Which of 11 crystals of space group P-6m2 that contain silver has an elastic constant C12 of 54 GPa, within 1 GPa? We calculate the elastic constant C12 one candidate at a time with PET-OMat-S in UPET. From earlier calculations, the candidates have the following values of formation energy.

| candidate | formation energy (eV/atom) |
|---|---|
| In2AgAuSn2 | 0.000 |
| Sr2AgAuAs2 | -0.855 |
| LaZnAg | -0.353 |
| Sr2AgAuP2 | -0.842 |
| Al2NiAg | -0.257 |
| Sr2AgAuSb2 | -0.810 |
| CoAg2Sn2 | 0.014 |
| In2CuAg | 0.069 |
| TiAl2Ag | -0.213 |
| Ag3Au3Sb2 | 0.009 |
| KAgMo2C2 | 0.466 |

For crystals of space group P-6m2 that contain silver, earlier results suggest that the elastic constant C12 is mostly higher where the formation energy is higher, and the search follows this trend.

Starting with TiAl2Ag, we obtain an elastic constant C12 of 70 GPa. The result is above the target. Next is Sr2AgAuSb2, with a lower formation energy of -0.810 eV/atom, giving 44 GPa. The value is too low, and LaZnAg, having a higher formation energy of -0.353 eV/atom, is therefore examined. It gives 53 GPa. This crystal is the one we were looking for, and the search ends here after three runs.